The band gap of Ga3P2N (Cc) depends on the strain along [010] under uniaxial stress. Target: 0.967 eV, tolerance 0.005 eV. Each run is a PBE calculation in VASP. Runs are possible at -2.4, -1.6, -0.8 and 0 % only.

First run, at 0 %: 0.896 eV. Run one was made at an extreme setting and came out too low. That leaves settings on one side only. -1.6 % is next, with a result of 0.955 eV. Still short of the target. We continue in the same direction to -2.4 % and get 0.981 eV. No available setting hits the target. 0.967 eV lies between the results of the adjacent settings -2.4 % and -1.6 %, and both are outside the tolerance. The nearer one is -1.6 %, at 0.955 eV. A linear estimate places the target at about -1.97 %.